## Among crystals that contain carbon, a crystal with the wanted minimum direct gap

One candidate at a time, optB88-vdW calculations in VASP give the minimum direct gap of 10 crystals that contain carbon, with the aim of reaching 0.825 eV within 0.100 eV. All structures used here had first been relaxed with PBEsol. Each candidate's mean atomic mass is known beforehand and is shown in the following table.

```
candidate    structure  mean atomic mass (u)
Li4SiCS6            C2                    22
Cs4AgRhC4        P-3m1                    79
Cs4AuRhC4        P-3m1                    88
Lu2C2O7           C2/m                    44
HfSiC2          P6_3mc                    58
Na4SiCS6            C2                    27
Cs4CuRhC4        P-3m1                    75
SiC        zinc blende                    20
TiSiC2             R3m                    25
Si2GeC           I-42d                    35
```

Since earlier results for crystals that contain carbon show that those with a higher mean atomic mass mostly have a smaller minimum direct gap, the mean atomic mass of each candidate offered a guide to where its minimum direct gap would lie.

For the first candidate, Li4SiCS6, the calculated minimum direct gap is 1.572 eV.

With the value too high, a candidate with a higher mean atomic mass follows. Na4SiCS6, whose mean atomic mass is 27 u, gives 1.742 eV.

Against the rule of thumb, Na4SiCS6 took the result further from the target. The mean atomic mass is therefore not all that matters, and the search proceeds. With the value too high, a candidate with a higher mean atomic mass follows. Lu2C2O7, whose mean atomic mass is 44 u, gives 4.340 eV.

With Lu2C2O7, the result moved in the wrong direction, so the mean atomic mass does not fully determine the outcome. The search continues from here. With the value too high, a candidate with a higher mean atomic mass follows. Cs4AgRhC4, whose mean atomic mass is 79 u, gives 0.892 eV.

With this, the search has found the crystal it was looking for after four runs.